The task is to determine the biaxial strain in the (001) plane that brings the in-plane stress of EuPdPtAs2 (P4/nmm) to -1.3 GPa within 0.1 GPa. All runs use PBE in VASP. Calculations can be carried out for -3, -1.5, +1.5 and +3 % only, and at no other setting.

At +3 %, the first result is 2.6 GPa. Status: too high. Because more stretching needs more tensile stress, the search moves to +1.5 %, which yields 1.3 GPa.

Drawing a straight line through the last two points puts the target near -1.5 %. The run at -1.5 %, the closest available setting, gives -1.2 GPa. The result meets the target of -1.3 GPa within tolerance. The search ends after three runs.

For reference, the runs described above are tabulated here in chronological order.

| strain (%) | in-plane stress (GPa) |
|---|---|
| 3 | 2.6 |
| 1.5 | 1.3 |
| -1.5 | -1.2 |